The problem is to find the biaxial strain in the (0001) plane at which the density of ZnCdO2 (P3m1) reaches 6.028 g/cm³, within 0.010 g/cm³. Calculations with PBE in SIESTA 5.4.2 are used to answer it. Only the settings -2.4, -1.2, 0, +1.2 and +2.4 % may be used for runs. Intermediate values are not accessible.

The calculation at 0 %, our starting point, gives 5.940 g/cm³. Because stretching a crystal usually lowers its density, a result that is too low tells us on which side of the current setting to look. The next run uses −1.2 % and yields 6.022 g/cm³. The result is within the tolerance, so the target of 6.028 g/cm³ is met and no further runs are needed.